This search targets a lattice parameter c of 5.06 Å, within 0.02 Å, for GaN (wurtzite). The variable is the share of Ga replaced by Al, and MACE-MPA-0+D3(BJ) calculations in MACE 0.3.16 supply each value. Runs are available at 0, 16.7, 50, 83.3 and 100 % and at no other settings.

The first run, at 0 %, gives 5.21 Å. With the first run at the edge of the range and its value too high, every remaining candidate lies on one side. The search turns to 50 % and obtains 5.11 Å. A straight line through the last two runs reaches the target at about 75 %. The nearest available setting is 83.3 %, and it gives 5.03 Å. Between the adjacent settings 50 % and 83.3 %, the result passes through 5.06 Å, but neither setting comes within the tolerance. Of the two, 83.3 % lies closer, giving 5.03 Å. Interpolating linearly, the target corresponds to roughly 71 %.